# Finding a crystal with a target effective hole mass among crystals of three elements

This section identifies a crystal among 16 crystals of three elements whose effective hole mass equals 1.491 mₑ within 0.050 mₑ. Each candidate is calculated in turn with PBEsol+D3 in GPAW 26.7.0. The table below gives the band gap of every candidate from earlier calculations.

| candidate | structure | band gap (eV) |
|---|---|---|
| Ga2BP3 | Cmc2_1 | 1.0 |
| GaInSe2 | P-3m1 | 0.4 |
| CsNa2P | Heusler | 0.9 |
| AlGaCl6 | C2 | 3.6 |
| Al2PBr | R3m | 0.4 |
| CsZnCl3 | cubic perovskite | 1.4 |
| ZnCdTe2 | P3m1 | 0.8 |
| CsSrCl3 | cubic perovskite | 5.0 |
| Ga3AsP2 | Cm | 1.0 |
| In4Se3S | P3m1 | 0.5 |
| Ga3AlN4 | P3m1 | 2.2 |
| GaB5P6 | P31m | 0.8 |
| Ga3AsP2 | P3m1 | 1.2 |
| Al5GaN6 | P3m1 | 3.4 |
| CsNa2Sb | Heusler | 0.7 |
| LiGaS2 | R3m | 1.1 |

Among crystals of three elements, earlier results indicate that the band gap and the effective hole mass mostly rise together, with a larger band gap pointing to a larger effective hole mass. This guides the search.

We start with Ga3AsP2 (P3m1) and obtain an effective hole mass of 0.164 mₑ.

To bring the value up, we move to AlGaCl6, which has a larger band gap (3.6 eV). Its result is 1.504 mₑ.

This makes it the crystal sought, and the search stops here.